Which of the 15 crystals of three elements has a volume per atom of 19.06 Å³? A result within 0.70 Å³ is accepted, and the volume per atom is obtained for each candidate separately from TPSS calculations in VASP.

Below, each candidate is listed together with its known mean atomic mass.

```
candidate     structure  mean atomic mass (u)
MgAgSn     half-Heusler                    84
BaPtSb            P-6m2                   151
Ga5InN6              Pm                    46
Mg2Mn2N          P4/mmm                    34
KLaO2              R-3m                    53
GaInAs2             R3m                    84
HfIn3N4           Pm-3m                    72
ZrSiC2           P6_3mc                    36
MnAlCo2         Heusler                    50
CaRu2Ge2         I4/mmm                    77
InAlN2             R-3m                    42
Ga3As2N5          I-4m2                    43
Nb6InCd            Pm-3                    98
InSnTe2          P4/mmm                   122
Cs2PbO3          Cmc2_1                    87
```

Earlier results for crystals of three elements show that those with a higher mean atomic mass mostly have a larger volume per atom. This is used to guide the choice of the next candidate.

For BaPtSb, taken first, the volume per atom comes out as 29.65 Å³. The value lies above the target. A candidate with a lower mean atomic mass is therefore needed, and Nb6InCd, with 98 u, is calculated, giving 18.63 Å³. Since the target of 19.06 Å³ is met within the tolerance, this crystal is taken as the answer.